## On the dependence of the minimum direct gap of In4Se3S (P3m1) on biaxial strain in the (0001) plane

At which biaxial strain in the (0001) plane does the minimum direct gap of In4Se3S (P3m1) reach 0.768 eV, within 0.040 eV? Calculations with HSE06 in VASP are used to answer this. The structures used here are those obtained from a preceding relaxation with PBE+D3(BJ). Calculations are available at -2, -1, 0, +1 and +2 % and at no other settings.

A first calculation is made at +1 % and returns 0.981 eV. The value exceeds the target, but one run alone does not reveal which way the setting should change. A second run at −1 % gives 1.371 eV. A straight line through the last two runs reaches the target at about +2.1 %. The nearest available setting is +2 %, which gives 0.786 eV. This lies within the tolerance of the target, and the search ends after three runs.